# The maximum zone-centre phonon frequency without LO shift of K3BrCl2 (P-3m1) as a function of biaxial strain in the (0001) plane

We look for the biaxial strain in the (0001) plane at which the maximum zone-centre phonon frequency without LO shift of K3BrCl2 (P-3m1) reaches 128.4 cm⁻¹, within 0.5 cm⁻¹, using PBE in VASP. The available settings are -2, -1, 0, +1 and +2 %, and runs are limited to these.

At 0 %, the first result is 121.3 cm⁻¹. That is too low, and one run does not show which way to go, so a second run follows at −2 %. It gives 128.2 cm⁻¹. Since this falls within the tolerance, no further run is needed.